The biaxial strain in the (0001) plane at which YAlN2 (P3m1) attains a chosen strain normal to the plane

Here the question is at which biaxial strain in the (0001) plane the strain normal to the plane of YAlN2 (P3m1) comes to -1.97 % (within 0.20 %). Calculations with PBEsol in SIESTA 5.4.2 provide the answer. Runs are available at -2, -1, +1 and +2 % and at no other settings.

Beginning at -1 %, we find 1.10 %. The value so far is too high. Since a crystal that is stretched in a plane usually gets thinner across it, the next run moved to +2 %, which gave -2.42 %. Between -1 % and +2 % the result passes the target. A run at +1 %, within that range, gives -1.18 %. The target of -1.97 % is bracketed by the results for +1 % and +2 %, adjacent settings, but both miss the tolerance. The best available choice is +2 %, giving -2.42 %. Drawing a straight line between the two results, the target would be reached at about +1.6 %.